## Finding the biaxial strain in the (001) plane that gives Al2O3 (C2/m) a target volume per atom

The target is a volume per atom of 8.835 Å³ for Al2O3 (C2/m), within 0.010 Å³. We calculate with rigid-ion Morse in LAMMPS to locate the biaxial strain in the (001) plane that gives it. Runs are available at -3, -2, -1 and 0 % and at no other setting.

We start at 0 % and obtain 8.933 Å³. With the value too high, the study turns to the side that the physics favours, because stretching a crystal usually gives it more volume. It runs -2 % and obtains 8.732 Å³. A straight line through the two latest points meets the target near -1.0 %. At -1 %, the closest available setting, we obtain 8.828 Å³. This falls inside the tolerance, and no further run is needed.